## Target minimum direct gap for YGe2SbTe5 (P3m1): search over pressure

The pressure is sought at which YGe2SbTe5 (P3m1) has a minimum direct gap of 0.33 eV, to within 0.01 eV. The minimum direct gap is calculated with rev-vdW-DF2 using VASP. Calculations are available only at the following settings: 0, 1, 2 and 4 GPa.

Run 1 is made at 0 GPa and gives 0.55 eV. The first run used the extreme setting at one end of the available range, and its value was already too high. Only settings on one side of it could therefore bring the value down, and the next run used 1 GPa, which gave 0.49 eV. From a straight line through the two latest runs, the target lies at about 3.7 GPa. The nearest setting available is 4 GPa. It gives 0.33 eV. The deviation from the target is within the tolerance. The search therefore ends.